Locating a specified volume per atom among crystals of space group P-62m

Target: a volume per atom of 14.39 Å³, within 0.50 Å³, among 13 crystals of space group P-62m. Each candidate is calculated with PBEsol in the unnamed plane-wave code, one after the other. Already known for every candidate is the mean atomic mass, listed here:

| candidate | mean atomic mass (u) |
|---|---|
| AlFe6Ge2 | 56 |
| Pd2Ge | 95 |
| Ca3Ag3SbP2 | 70 |
| TiWGe | 101 |
| Sc3Al3Ga2Ru | 51 |
| Ta6As5P | 124 |
| HfMnGe | 102 |
| CaF2 | 26 |
| TiO | 32 |
| ZrTi5O6 | 36 |
| CeHgPd | 149 |
| K5AgSe3 | 60 |
| TiReSi | 87 |

The choice of candidate follows a trend from earlier results for crystals of space group P-62m: where the mean atomic mass is higher, the volume per atom is mostly larger as well. The first candidate is Ta6As5P, with a volume per atom of 16.75 Å³. Too high. The next candidate, HfMnGe, has a lower mean atomic mass of 102 u and gives 15.49 Å³. From the last two results, a linear estimate puts the target at about 83 u in mean atomic mass. Among those left, TiReSi is nearest at 87 u, and its result is 14.09 Å³. With this value inside the tolerance, the crystal is the one sought, and the workflow finishes after three runs.